At what pressure does the volume per atom of WGeO4 (P4/mmm) reach 9.671 Å³, to within 0.030 Å³? This question is addressed here by calculations with PET-MAD-S 1.6 in UPET. The set of settings at which calculations were possible is limited to 0, 3, 6 and 12 GPa.

The search begins at 0 GPa, where the value obtained is 9.861 Å³. The search has so far produced a value that is too high. As pressure lowers the volume per atom, the next run is made at 3 GPa, which returns 9.673 Å³. Since this agrees with the target of 9.671 Å³ to within the tolerance, the search concludes after two runs.